The task is to find the biaxial strain in the (010) plane at which BaTiO3 (Amm2) has a density of 5.73 g/cm³, to within 0.02 g/cm³, using calculations with PBE in VASP 6.6.1. Only -4.5, -3, -1.5 and 0 % are available as settings for the runs, and any answer must be chosen from among them.

Our first run is at −4.5 %, and it comes out at 6.13 g/cm³. Our current result is too high, and we know that stretching a crystal usually lowers its density. This tells us which side of the range to search, and the next run, with −3 %, gives 5.99 g/cm³.

If we draw a straight line through the two most recent results, it meets the target near −0.2 %. We therefore run at 0 %, the closest setting we can use, and get 5.72 g/cm³. This meets the target of 5.73 g/cm³ within the tolerance, and the search is complete.